### Searching crystals that contain antimony for a given volume per atom

The candidates are 8 crystals that contain antimony. The goal is a volume per atom of 26.753 Å³, within 0.600 Å³. Each candidate is calculated separately with revTPSS in VASP. Each candidate's mean atomic mass is available before the search starts. The values are as follows.

| candidate | structure | mean atomic mass (u) |
|---|---|---|
| InSb | rock salt | 118.29 |
| AuSb2 | Pa-3 | 146.83 |
| Ag6SbAsO8 | P23 | 60.74 |
| CaSb2O6 | P-31m | 42.18 |
| AlSb | wurtzite | 74.37 |
| AlIn4Sb5 | I-4m2 | 109.51 |
| Ga2SbAs | P-4m2 | 84.03 |
| Sr2NbSbO6 | I4/m | 48.59 |

For crystals that contain antimony, earlier results show a trend. Where the mean atomic mass is higher, the volume per atom is mostly larger. The choice of candidates follows this trend. Sr2NbSbO6 is calculated first. It gives 14.524 Å³. The target is higher than this result. The next choice is AlIn4Sb5, whose mean atomic mass is higher, at 109.51 u. It gives 33.885 Å³. The last two results define a straight line in mean atomic mass. This line meets the target near 87.07 u. Ga2SbAs is nearest to that, at 84.03 u, and gives 25.755 Å³. The search ends without a match. The results so far and the search rule place the wanted mean atomic mass between 84.03 u and 109.51 u. None of the untried candidates has a value in that range. The closest result was for Ga2SbAs, with 25.755 Å³.